For MoSe2 (P6_3/mmc), the question is what biaxial strain in the (0001) plane gives a band gap of 0.738 eV, within 0.009 eV. Runs at different settings were calculated in GPAW with PBE+D3(BJ). Only a fixed set of settings is available for the runs, namely -1.5, 0, +1.5 and +3 %.

At 0 %, the first calculation gives 0.716 eV. Because the result is too low and the direction is not yet known, a second run is made at +1.5 %. This gives 0.684 eV. Following a straight line through the last two points, the target should be reached at about -1.0 %. At -1.5 %, the closest setting available, the result is 0.759 eV. The search ends without a match. The results for -1.5 % and 0 % bracket the target of 0.738 eV, but both are outside the tolerance, and there is no setting between them. The nearest result is 0.759 eV, from -1.5 %. Drawing a straight line between the two results gives an estimate of about -0.8 % for the target.